Finding a crystal with a chosen maximum gap near the Fermi level among point defects in crystals that contain oxygen

Which of 11 point defects in crystals that contain oxygen has a maximum gap near the Fermi level of 4.50 eV, within 0.20 eV? To find out, we calculate the maximum gap near the Fermi level of one candidate after another with r2SCAN in GPAW 26.7.0.

Earlier calculations provide the change in volume per atom for every candidate, as summarised below.

| candidate | crystal structure | defect | change in volume (%) |
|---|---|---|---|
| ScAl2InO6 | P-3m1 | Cl-doped, cell of 40 atoms | 4.2 |
| LaY2AlO6 | R3 | 16.7% N | 1.7 |
| Mg3ZnO4 | Pm-3m | Al-doped, cell of 32 atoms | 1.0 |
| ZrGeO4 | I4_1/a | 25% Si | −1.4 |
| CdCu2SnO4 | C2/m | 25% Zn | 2.3 |
| TiVO3 | R3c | 25% Pb | 5.8 |
| HfO2 | rutile | 6.25% F | 0.9 |
| Si3GeO8 | Cmmm | Al-doped, cell of 24 atoms | 1.8 |
| MgZnIn4O8 | F-43m | 12.5% F | 4.0 |
| SiO2 | rutile | 6.25% H | 2.0 |
| HfGe3O8 | Cmmm | 12.5% N | 1.7 |

The choice of candidates is guided by earlier results for point defects in crystals that contain oxygen, in which a larger change in volume per atom mostly came with a smaller maximum gap near the Fermi level.

1. The first candidate is LaY2AlO6 with 16.7% N, and its maximum gap near the Fermi level comes out as 2.50 eV.
2. To bring the value up, we go to a smaller change in volume per atom. The candidate ZrGeO4 with 25% Si, at −1.4 %, gives 4.58 eV.

This crystal therefore meets the requirement, which completes the search.